**Setting the density of HfTiN2 (C2/m) by varying the biaxial strain in the (001) plane**

At which biaxial strain in the (001) plane does the density of HfTiN2 (C2/m) reach 9.64 g/cm³, within 0.02 g/cm³? Runs with PBE in CP2K 2026.2 answer this. The choice is limited to 0, +0.8, +1.6 and +2.4 %, since calculations are possible at these settings and at no others.

At +0.8 %, the first calculation gives 9.74 g/cm³.

It is known that stretching a crystal usually lowers its density. Because the current value is too high, the next run used +1.6 % and obtained 9.64 g/cm³.

This is within the tolerance. The search is complete after two runs.